## Searching among crystals with the Heusler structure for a crystal with a chosen density

The aim is to find which of 13 crystals with the Heusler structure has a density of 9.9 g/cm³, within 0.3 g/cm³, calculating one candidate at a time with MACE-MPA-0 in MACE. The table gives the known mean atomic mass of every candidate.

```
candidate  mean atomic mass (u)
Ni2AgGe                   74.47
Be2CoNi                   33.91
BeOs2Si                  104.39
VAlCo2                    48.95
MnGaPt2                  128.71
AlOs2Mo                  125.85
BeCo2Si                   38.74
TiCo2Sn                   71.11
MgAlIr2                  108.93
Ni2RuSn                   84.29
MnGaCo2                   60.63
BeFeCo2                   45.68
MgSc2Al                   35.30
```

Among crystals with the Heusler structure, a higher mean atomic mass has mostly gone with a higher density in earlier results, and the choice here follows this. The first candidate is MgSc2Al, with a density of 2.8 g/cm³. Since the result is too low, BeOs2Si is chosen next for its higher mean atomic mass of 104.39 u, and it gives 14.6 g/cm³. Next, Ni2AgGe is chosen, since its mean atomic mass of 74.47 u lies nearest to the 76.87 u given by a straight line through the last two results. It gives 9.3 g/cm³. From the last two results, a straight line points to a mean atomic mass of about 77.86 u. Closest to that is Ni2RuSn, with 84.29 u, which gives 10.1 g/cm³. With this result the crystal that was looked for has been found.